The question is at which share of Tc replaced by Ni the mean nearest-neighbour distance of Tc (fcc) reaches 2.73 Å, within 0.01 Å. I answer it with r2SCAN calculations in VASP. The settings open to me are 0, 25, 50 and 100 %. Nothing in between can be run.

At 25 % the result is 2.65 Å. The result lies below the target. To see which way the value moves, I made a second run at 100 %. It comes out at 2.46 Å. The change went the wrong way, so the next setting is 0 %, on the opposite side. It yields 2.72 Å. This value is acceptable, and I stopped the search.